The question was which of 12 films that contain sulfur reaches a surface energy of 0.33 J/m² within 0.03 J/m², and we answered it by calculating one candidate at a time with r2SCAN+rVV10 in the unnamed plane-wave code. Earlier calculations give the mean nearest-neighbour distance of each candidate, listed below.

| candidate | crystal structure | film | mean nearest-neighbour distance (Å) |
|---|---|---|---|
| MgCdS2(11-20) | P3m1 | 10.2 Å | 2.431 |
| Mg2AlAgS4(100) | I-42m | 14.2 Å | 2.307 |
| AlCu2BS4(100) | I-4 | 7.6 Å | 2.021 |
| CdS(10-10) | wurtzite | 10.7 Å | 2.479 |
| CoS(10-10) | NiAs type | 8.6 Å | 2.233 |
| KCSN(010) | Pbcm | 9.9 Å | 1.700 |
| Bi2SO2(100) | Pnnm | 7.6 Å | 2.273 |
| InTlS2(100) | I4/mcm | 11.6 Å | 2.686 |
| GaAg2BS4(100) | I-4 | 8.2 Å | 2.094 |
| Cu2GeTeS2(100) | Imm2 | 7.8 Å | 2.276 |
| Pb3SeS2(010) | Immm | 6.0 Å | 2.701 |
| CdPbSeS(11-20) | R3m | 4.2 Å | 2.575 |

In earlier results for films that contain sulfur, the surface energy was mostly lower where the mean nearest-neighbour distance was larger. The search uses this as a guide.

1. A first calculation for MgCdS2(11-20) yields a surface energy of 0.64 J/m².
2. The value is above the target, and the next candidate therefore has a larger mean nearest-neighbour distance. For Pb3SeS2(010), with 2.701 Å, the result is 0.27 J/m².
3. A linear estimate from the last two results points to a mean nearest-neighbour distance of about 2.657 Å. Among those left, InTlS2(100) (2.686 Å) is closest, with a result of 0.35 J/m².

With this the target of 0.33 J/m² is met within the tolerance, and this crystal is the answer.